I looked for a crystal among 9 crystals of space group Imm2 whose bulk modulus is 94 GPa, allowing 8 GPa either way, using SevenNet-0 in SevenNet on one candidate at a time.

From earlier calculations I already have the volume per atom for every candidate, listed below.

```
candidate   volume per atom (Å³)
HfTiRuN3                   10.93
Mg3Te2Se                   31.59
NbCrMoN3                   10.27
HfAu7Pt                    18.04
FeCoNi                     11.08
NbAlO4                     17.24
Al4BAs5                    21.42
Ba2Sr2BiSb                 42.42
Cd3Cu4O7                   12.25
```

I rely on a trend seen in earlier results for crystals of space group Imm2: those with a larger volume per atom mostly have a lower bulk modulus. My first calculation is for NbCrMoN3. The result is 258 GPa. Too high, so I move to a larger volume per atom and pick Mg3Te2Se (31.59 Å³). The result is 38 GPa. That is too low, so I take a crystal with a smaller volume per atom: Al4BAs5, with 21.42 Å³. It gives 71 GPa. The last two results define a straight line that reaches the target at a volume per atom of about 14.33 Å³. Of the candidates not yet calculated, Cd3Cu4O7 (12.25 Å³) is closest, and its result is 89 GPa. This crystal meets the target within the tolerance, and I stopped after four runs.